PET-OMat-S calculations in UPET, one candidate at a time, seek a density of 9.43 g/cm³ (within 0.20 g/cm³) among 9 crystals that contain nickel. Already known for all candidates is the mean atomic mass:

```
candidate	mean atomic mass (u)
FeCo5NiPt (Immm)	76
Al2Ni3P (R-3m)	44
Zn3GaNi3Pb (Amm2)	81
Zn5NiCu4 (P4/mmm)	64
Co2NiAg (P3m1)	71
Co2NiAg (P4mm)	71
Li3AlNi3O8 (R-3m)	23
Co7Ni (Pmm2)	59
TiNiSi2 (P4/mmm)	41
```

The choice is guided by earlier results for crystals that contain nickel: where the mean atomic mass is higher, the density is mostly higher as well.

1. The search starts with Al2Ni3P, whose density comes out as 5.98 g/cm³.
2. Too low, hence a higher mean atomic mass. Co2NiAg (P3m1), at 71 u, gives 9.29 g/cm³.

The value falls inside the tolerance, so the search stops with this crystal.